The minimum direct gap of crystals that contain germanium and the search for a target value

To find the crystal among 9 crystals that contain germanium whose minimum direct gap is 0.75 eV, within 0.08 eV, the candidates were calculated one by one with GPAW at the r2SCAN level. All calculations were done on structures that had previously been relaxed with PBE+D3(BJ). Since the mean atomic mass is already available for every candidate, it is given in the following table.

```
candidate           mean atomic mass (u)
GeS2 (CdI2 type)                   45.58
Ge2CO2 (I-4m2)                     37.85
GeS2 (P4_2/nmc)                    45.58
MgGeO3 (P4mm)                      28.99
GeSn2Se6 (P-31m)                   87.10
GeSnSe4 (C2/m)                     84.54
GeSeS (P3m1)                       61.22
GeS2 (Fdd2)                        45.58
GeSn3Se6S2 (P-3m1)                 80.56
```

Among crystals that contain germanium, previous results suggest that when the mean atomic mass is higher, the minimum direct gap is mostly smaller, so this relation was used to select candidates. The first calculation was done for GeSn2Se6, and the result is 0.66 eV. Because the last result is too low, GeSnSe4 was taken next, as its mean atomic mass of 84.54 u is lower, and the calculation gives 0.48 eV. This does not fit the rule of thumb, since the result for GeSnSe4 is further from the target, which means that more than the mean atomic mass is involved, and the search continues. Since the result is too low, I chose a crystal with a lower mean atomic mass next, namely GeSn3Se6S2 (80.56 u), and it gives 0.70 eV. That is within the tolerance, which identifies this crystal as the one being searched for.